Runs with PBE in GPAW are used to find the pressure that brings the effective hole mass of ZnPbSeS (P3m1) to 0.660 mₑ, within 0.010 mₑ. Calculations are available only at 0, 2, 4 and 6 GPa.

At 6 GPa, the first run gives 0.615 mₑ. Too low at the end of the range: the first run leaves only one side to search. Running 4 GPa next gives 0.660 mₑ. The search therefore ends, since the result is within the tolerance.